# Setting the minimum direct gap of MgCdTe2 (P3m1) through the biaxial strain in the (0001) plane

For MgCdTe2 (P3m1), the biaxial strain in the (0001) plane is sought at which the minimum direct gap comes to 1.40 eV within 0.02 eV. The runs use PBE+D3(BJ) in SIESTA. Calculations are available only at the following settings: -1.6, -0.8, 0, +0.8 and +1.6 %.

A first run is made at -0.8 %. It gives 1.49 eV. This is too high, and one run does not show which way to go. A second run at +0.8 % gives 1.45 eV. Moving further in the same direction, the run at +1.6 % gives 1.37 eV. The search ends without a setting that meets the target. The settings +0.8 % and +1.6 % are adjacent, and their results enclose 1.40 eV, yet both lie outside the tolerance. Of the two, +1.6 % comes closest with 1.37 eV. Interpolating linearly gives about +1.30 %.